# Searching crystals of three elements for a chosen Young's modulus

This example shows how to search 12 crystals of three elements for a Young's modulus of 98 GPa, to within 3 GPa, by calculating the Young's modulus of one candidate at a time with MACE-MPA-0 in MACE.

Earlier calculations provide the following values of the volume per atom for the candidates.

```
candidate          volume per atom (Å³)
Li9Sb2As (Cmcm)                    18.6
Ta3SiC4 (P-43m)                    12.9
Ge4SnPb (P2_1)                     27.9
GaBP2 (P-4m2)                      15.6
Fe9PtSn2 (Cmmm)                    13.7
HfCo2Pt2 (I4/mmm)                  15.8
Ta4PBr (P4mm)                      19.8
MgSeO (R3m)                        16.4
Mg7ZnSe8 (Cmmm)                    20.7
ZnSnO2 (C2/m)                      14.1
K2TiO3 (Immm)                      14.0
In8AsP7 (R3)                       24.8
```

We can use earlier results for crystals of three elements here: those with a larger volume per atom mostly have a lower Young's modulus, so this guides the choice.

Our first calculation is for Li9Sb2As, and it gives 64 GPa. We are below the target, so we go to Fe9PtSn2, whose volume per atom is smaller at 13.7 Å³. This gives 150 GPa. A linear estimate from the last two results suggests a volume per atom of about 16.7 Å³. Among those left, MgSeO is nearest at 16.4 Å³. Its result is 56 GPa. The last two results define a straight line that reaches the target at a volume per atom of about 15.2 Å³. GaBP2, with 15.6 Å³, is the closest of the remaining crystals, and it gives 128 GPa. That is too high, so we pick a crystal with a larger volume per atom: HfCo2Pt2, whose volume per atom is 15.8 Å³. It gives 99 GPa. This lies within the tolerance, so we have found our crystal after five runs.